This section follows a search for the biaxial strain in the (0001) plane that gives CoNi2Cu2 (R3m) a density of 8.99 g/cm³, within 0.01 g/cm³, the density being calculated with EAM in LAMMPS. The calculations, however, can be carried out only at the settings -1.5, -1, -0.5 and 0 %, and the answer must therefore be sought among these values.

Starting at 0 %, one obtains 8.93 g/cm³.
It is known that stretching a crystal usually lowers its density. With the current value too low, this fixes the side on which the search must continue, and the run with -1 % returned 9.06 g/cm³.
On a linear estimate based on the last two runs the target lies at roughly -0.46 %. Of the settings available, -0.5 % comes closest, and there the result is 8.99 g/cm³.
That meets the target. The setting sought is -0.5 %, with a result of 8.99 g/cm³, found in three runs.